### Finding the biaxial strain in the (111) plane at which AlN (rock salt) reaches a target mean nearest-neighbour distance

The aim here is to find the biaxial strain in the (111) plane at which the mean nearest-neighbour distance of AlN (rock salt) equals 2.028 Å to within 0.002 Å. The calculations use MEAM as implemented in LAMMPS. Calculations are available only at -1.6, -0.8, 0, +0.8 and +1.6 %.

The search starts at 0 %, where the result is 2.046 Å.

So far the value is too high. It is known that stretching a crystal usually moves its atoms apart. The next run accordingly used -1.6 % and obtained 2.027 Å.

The result is close enough to 2.028 Å to lie within the tolerance, so the search stops here.